### Among crystals that contain potassium, one crystal with the wanted band gap

This search covers 13 crystals that contain potassium. The target is a band gap of 1.12 eV, within 0.10 eV, calculated with LDA in GPAW for one candidate at a time. The structures used were those relaxed previously with PBEsol, a separate method.

Each candidate's mean atomic mass is known beforehand and given in the table.

```
candidate,structure,mean atomic mass (u)
K3Sb,P6_3/mmc,60
KNbO3,cubic perovskite,36
KLiMgTe2,I-4m2,65
KLiBi2O6,R32,56
KLaMg2O4,P4/mmm,36
KCNO,R3m,20
KNi2Se2,I4/mmm,63
KTlO,C2/m,86
K2HgO2,I4/mmm,62
K4HgP2,R-3m,60
KScO2,I4_1/amd,29
KTiBiO4,P4/nmm,51
K2CdSe2O6,R-3m,40
```

Among crystals that contain potassium, a higher mean atomic mass has in earlier results mostly gone with a smaller band gap. The search makes use of this.

Starting with K2CdSe2O6, the result is 3.71 eV. As the value is above the target, KTlO is tried next, having a higher mean atomic mass (86 u). It yields 1.05 eV. With the target at 1.12 eV, this result is close enough, and the search concludes with this crystal.